It is to be determined which of 8 crystals of space group Fm-3m reaches a maximum zone-centre phonon frequency without LO shift of 798.7 cm⁻¹, with a tolerance of 9.0 cm⁻¹. The calculations are run one candidate at a time in SIESTA, with PBEsol.

Values of bulk modulus, known for each candidate from previous calculations, are summarised in the following table.

```
candidate  bulk modulus (GPa)
TiSnPb2O6               171.9
Li3Ge                    36.4
BaSrTa2O6               199.8
Ba2TiPbO6               149.4
BaSrZr2O6               162.2
Ba2YTaO6                148.8
K2PdF6                   20.8
Ca2TaAlO6               192.0
```

Among crystals of space group Fm-3m, a higher bulk modulus has mostly been found together with a higher maximum zone-centre phonon frequency without LO shift in earlier results. The choice of the next candidate was guided by this.

For Ba2TiPbO6, the first candidate, a maximum zone-centre phonon frequency without LO shift of 740.1 cm⁻¹ is calculated. Since the value is too low, a higher bulk modulus is looked for. TiSnPb2O6 (171.9 GPa) is chosen and gives 794.5 cm⁻¹. With this, the sought crystal is found, and no further candidates were calculated.